## Finding the biaxial strain in its plane that gives VAlSe4 (single layer) a chosen work function

At what biaxial strain in its plane does the work function of VAlSe4 (single layer) come to 5.471 eV, within 0.005 eV? I answered this with PBEsol calculations in PySCF. Because the available runs cover just -0.75, 0, +0.75 and +1.5 %, the question can only be answered to the resolution of these settings.

I started at 0 %, which gives 5.507 eV. This is too high. One result is not enough to tell which way to move, so a second run was done at +0.75 %, and it gives 5.538 eV.

A linear estimate from the last two runs puts the target at roughly −0.87 %, so the next run was at −0.75 %, the closest setting available. It gives 5.469 eV. The result is within the tolerance of the target, so the search finished after three runs.